At which biaxial strain in the (001) plane does the density of Si11Sn (Cm) reach 2.668 g/cm³, within 0.007 g/cm³? This is determined here through SevenNet-l3i5 calculations in SevenNet 0.13.0. The admissible settings are limited to -1.5, 0, +1.5 and +3 %.

The search begins at 0 %, which gives 2.753 g/cm³. At this stage the result is too high. It is known that stretching a crystal usually lowers its density. The search therefore moves to +1.5 %, where the value is 2.708 g/cm³.

A straight line through the last two runs reaches the target at about +2.8 %. The nearest available setting, +3 %, gives 2.664 g/cm³. The target is thereby reached within the tolerance, which ends the search after a total of three runs.